Which pressure gives Ga2BP3 (Imm2) a lattice parameter b of 10.6166 Å, to within 0.0200 Å? We find out by calculating with r2SCAN in the unnamed code. We can only run calculations at 0, 5, 10 and 20 GPa, so those are the settings we have to work with.

At 0 GPa, our first calculation gives 10.8886 Å. Right now we are too high. Here the physics helps: pressure usually shortens the lattice parameters. That points us to 10 GPa, which gives 10.6156 Å. That falls inside the tolerance around the target, and we are done after two runs.